We seek, among 13 crystals that contain cobalt, a crystal whose formation energy equals −0.3819 eV/atom to within 0.0300 eV/atom. Each candidate is computed in turn with r2SCAN in VASP 6.6.1. Earlier calculations give the mean nearest-neighbour distance of each candidate, as listed below.

| candidate | structure | mean nearest-neighbour distance (Å) |
|---|---|---|
| Ti7CoCu8 | Pmm2 | 2.53 |
| CoNiMoSi6 | Imm2 | 2.33 |
| CoNiRu2Si8 | P2/m | 2.31 |
| CoPd3 | C2/c | 2.66 |
| CoNi2Mo2Si4 | P3m1 | 2.33 |
| CoNi6Sn | P4/mmm | 2.49 |
| NaCoO2 | R-3m | 2.03 |
| CoPd3Si8 | Pmmm | 2.38 |
| Al6CoNi4Pt | P4/mmm | 2.49 |
| TaAlCoCu | Pmm2 | 2.43 |
| CoNiSi | P6_3/mmc | 2.30 |
| ZrCo6Si6 | P6/mmm | 2.35 |
| Co3RuSi3Ge | R3 | 2.33 |

The choice of candidates relies on a trend from earlier results for crystals that contain cobalt: a larger mean nearest-neighbour distance mostly goes with a higher formation energy.

Starting with Ti7CoCu8 yields −0.0968 eV/atom.

Next is TaAlCoCu, whose mean nearest-neighbour distance of 2.43 Å is smaller. Its result is 0.0026 eV/atom.

For TaAlCoCu, the value departs from the target despite the guidance from mean nearest-neighbour distance. Other factors evidently matter, and the search goes on. Since the value is too high, CoNiRu2Si8 is tried next, having a smaller mean nearest-neighbour distance of 2.31 Å. It yields −0.3336 eV/atom.

Following a straight line through the last two results points to a mean nearest-neighbour distance of roughly 2.29 Å. The nearest candidate, CoNiSi with 2.30 Å, gives −0.3552 eV/atom.

This identifies the crystal sought, which concludes the search.